Here the question is which of 12 crystals that contain molybdenum gives a formation energy of -0.65 eV/atom. A deviation of 0.09 eV/atom is allowed. The formation energy is calculated candidate by candidate, using PBE in VASP. We start from known values. Earlier calculations give the mean nearest-neighbour distance of all candidates, listed here.

| candidate | structure | mean nearest-neighbour distance (Å) |
|---|---|---|
| ZrMoCN | P3m1 | 2.23 |
| TiAlWMo | F-43m | 2.73 |
| ReMoTeO9 | Amm2 | 1.83 |
| WMoO6 | P4/n | 1.82 |
| KMoAsCl2 | P-6m2 | 2.60 |
| Hf2Mo3N5 | I4/mmm | 2.15 |
| TaCoMo | P3m1 | 2.67 |
| MoP | NiAs type | 2.46 |
| Cs2TlMoF6 | Fm-3m | 2.40 |
| Na2TiMoO6 | Pmm2 | 1.94 |
| Ta2Mo2CN | I-4m2 | 2.11 |
| TiCo6Mo | P4/mmm | 2.51 |

Among crystals that contain molybdenum, a larger mean nearest-neighbour distance mostly goes with a higher formation energy. Earlier results show this. We use it to pick the next candidate.

The search begins with WMoO6. The formation energy is -2.06 eV/atom.

Too low. The next candidate needs a larger mean nearest-neighbour distance. That is Cs2TlMoF6, at 2.40 Å. Its result is -2.44 eV/atom.

This step went the wrong way. Cs2TlMoF6 was chosen for its mean nearest-neighbour distance, but the result moved away. The mean nearest-neighbour distance alone does not decide. The search continues. Since the value is below the target, we turn to TiAlWMo, with a larger mean nearest-neighbour distance of 2.73 Å. It returns -0.13 eV/atom.

Draw a straight line through the last two results. It reaches the target near a mean nearest-neighbour distance of 2.66 Å. The closest remaining candidate is TaCoMo, with 2.67 Å. Its result is 0.16 eV/atom.

Against the rule of thumb, TaCoMo moved the result away from the target. The mean nearest-neighbour distance is not the only factor. The search continues. Being too high, this points towards a smaller mean nearest-neighbour distance. The candidate TiCo6Mo, with a mean nearest-neighbour distance of 2.51 Å, gives -0.16 eV/atom.

The value is too high. The next crystal, MoP, has a smaller mean nearest-neighbour distance: 2.46 Å. It gives -0.62 eV/atom.

That is close enough to -0.65 eV/atom. So this crystal is the answer. It took six runs.